At which pressure does the volume per atom of GaIn2Sb2As (P3m1) reach 28.52 Å³, within 0.10 Å³? PET-OMat-S+D3(BJ) calculations in UPET answer this. No setting other than 0, 1.5, 3, 4.5 and 6 GPa can be run.

At 0 GPa, the first run yields 30.81 Å³. So far the result is too high. Because pressure lowers the volume per atom, the search moves to 3 GPa. The result there is 29.13 Å³. A straight line through the two latest results meets the target near 4.1 GPa, so the next run uses 4.5 GPa and gives 28.47 Å³. The value falls within the tolerance, and no further runs are needed.